Of 12 crystals of three elements, one with an effective hole mass of 0.688 mₑ, within 0.020 mₑ, is sought. Each candidate is calculated in turn with PBE+D3 in CP2K 2026.2. Earlier calculations give the following values of minimum direct gap for the candidates.

```
candidate  structure  minimum direct gap (eV)
Zn4CdSe5       I-4m2                      1.0
MgAl2N2         R-3m                      1.7
Zn4Te3Se       P-4m2                      1.0
Al3Sb2As       I-4m2                      1.0
Zn3SeS2         P3m1                      1.5
In2SeS         P-6m2                      0.4
PbGeO3           R32                      0.9
Al3AsP2         Imm2                      1.6
GaInS2           R3m                      0.8
As4S3O3           C2                      2.4
Al3AsP2         P3m1                      2.4
ZnCd4Te5        Imm2                      0.7
```

Among crystals of three elements, a larger minimum direct gap has mostly gone with a larger effective hole mass in earlier results. The choice of candidate follows this trend.

Starting with ZnCd4Te5, the effective hole mass comes out as 0.144 mₑ. Below the target, so the choice moves to a larger minimum direct gap. Zn3SeS2 (1.5 eV) gives 0.322 mₑ. Too low, so a crystal with a larger minimum direct gap is next: As4S3O3, with minimum direct gap 2.4 eV. It gives 1.679 mₑ. A straight line through the last two results puts the target at a minimum direct gap of about 1.7 eV. Nearest among those left: MgAl2N2 (1.7 eV), which gives 0.676 mₑ. The target is 0.688 mₑ, and this crystal meets it. Total: four runs.